**A chosen substitution energy sought among gold-doped crystals**

A crystal with a substitution energy of −0.8 eV, within 0.1 eV, was sought among 9 gold-doped crystals. The substitution energy was calculated for one candidate after another with PBE in VASP 6.6.1. Earlier calculations have already provided the distance to the site's neighbours of every candidate. These values are listed here:

| candidate | crystal structure | defect | mean distance to neighbours (Å) |
|---|---|---|---|
| MgHgS2 | P-4m2 | Au-doped, cell of 32 atoms | 2.5044 |
| MgAg | P4/mmm | Au-doped, +1.5% biaxial strain in the (001) plane, cell of 32 atoms | 3.0844 |
| PdPb2 | I4/mcm | Au-doped, cell of 24 atoms | 3.0667 |
| ZrCd2 | cubic Laves | Au-doped, cell of 24 atoms | 2.8186 |
| Ca4Ag2PbBi | R-3m | Au-doped, cell of 32 atoms | 3.5170 |
| Al3Rh | P4/mmm | Au-doped, cell of 32 atoms | 2.7386 |
| Zr2Ni | I4/mcm | Au-doped, cell of 24 atoms | 2.8284 |
| CoSi | P2_13 | Au-doped, cell of 32 atoms | 2.6419 |
| Zn2CdS3 | I-4m2 | Au-doped, cell of 30 atoms | 2.4887 |

For gold-doped crystals, a larger distance to the site's neighbours has been found in earlier results to go mostly with a lower substitution energy. The choice was guided by this.

First, Au-doped PdPb2 was calculated, with a result of 0.4 eV.

Too high a result was obtained, and the next candidate, Au-doped Ca4Ag2PbBi, was picked for its larger distance to the site's neighbours of 3.5170 Å. Its result is −0.8 eV.

This lies within the tolerance, and the search was stopped after two runs, with this crystal as the result.